This example asks at which share of Ti replaced by Zr the lattice parameter c of HfTi3Si3Ge (Pm) equals 6.63 Å, to within 0.02 Å. We answer it by calculations in UPET with PET-OMAD-S. Calculations are available only at the following settings: 0, 33.3, 66.7 and 100 %.

We start at 33.3 % and obtain 6.76 Å. This lies above the target. To learn which way the value moves, we add a run at 100 %, and it gives 6.96 Å.

That moved away from the target. We therefore turn to the other side and run at 0 %, which gives 6.63 Å. That is close enough to 6.63 Å, and the search stops after three runs.